Here the target is an ionisation energy of 5.378 eV, within 0.050 eV. There are 14 films with (010) faces to choose from. We work through them one at a time with PBEsol in GPAW. Earlier calculations give the band gap of each candidate. They are listed below.

| candidate | crystal structure | film | band gap (eV) |
|---|---|---|---|
| ZnCdSe2(010) | Pmc2_1 | 21.6 Å | 1.097 |
| AuBiO3(010) | Ama2 | 13.2 Å | 0.779 |
| Ga5AsP4(010) | Cm | 3.9 Å | 1.798 |
| Ga4As3P(010) | Cm | 6.0 Å | 0.214 |
| Al2GaIn2As5(010) | Cm | 4.1 Å | 1.640 |
| TlBiCl4(010) | Cmmm | 5.1 Å | 2.299 |
| Sb4Te3S3(010) | Cm | 8.2 Å | 0.884 |
| ZrHfS4(010) | P2_1/m | 7.5 Å | 1.115 |
| ZnSb(010) | Pbca | 11.5 Å | 0.344 |
| HgPb3Te3Se(010) | Amm2 | 6.1 Å | 0.581 |
| SiGe(010) | Imm2 | 6.5 Å, H-capped | 0.723 |
| Si3Ge2Sn(010) | Imm2 | 4.0 Å, H-capped | 1.459 |
| ZnCd2Te3(010) | Imm2 | 20.2 Å | 1.108 |
| Y4InN5(010) | Immm | 9.7 Å | 0.746 |

Earlier results for films with (010) faces show a pattern. Those with a larger band gap mostly have a higher ionisation energy. This guides our choice.

Our first choice is Ga4As3P(010). The calculation gives 5.124 eV.

A larger band gap should bring the value up. So we try ZnSb(010), at 0.344 eV. The result is 4.404 eV.

So ZnSb(010) moved us away from the target. The rule of thumb fails here, and the band gap is not the whole story. The search goes on. A larger band gap should bring the value up. So we try ZnCd2Te3(010), at 1.108 eV. The result is 5.149 eV.

Drawing a straight line through the last two results suggests a band gap of about 1.343 eV. Next is Si3Ge2Sn(010), which comes nearest with 1.459 eV. It returns 4.741 eV.

Against the rule of thumb, Si3Ge2Sn(010) takes us further from the target. The band gap is clearly not the only factor. We keep going. A larger band gap should bring the value up. So we try Ga5AsP4(010), at 1.798 eV. The result is 5.452 eV.

A straight line through the last two results puts the target at a band gap of about 1.763 eV. Of the candidates left, Al2GaIn2As5(010) comes nearest, at 1.640 eV, and it gave 5.365 eV.

That matches 5.378 eV. The search ends after six runs.